The aim is to find the strain along [11-20] under uniaxial stress at which SiGe (P-6m2) attains a density of 3.94 g/cm³, to within 0.01 g/cm³. Calculations with PBEsol in VASP provide the answer. Runs are available at -2, -1, 0, +1 and +2 % and at no other settings.

We begin at -2 % and obtain 3.99 g/cm³. The current result is too high, and stretching a crystal usually lowers its density. The next run therefore uses 0 % and yields 3.94 g/cm³. This is within the tolerance of the target value, so the search ends.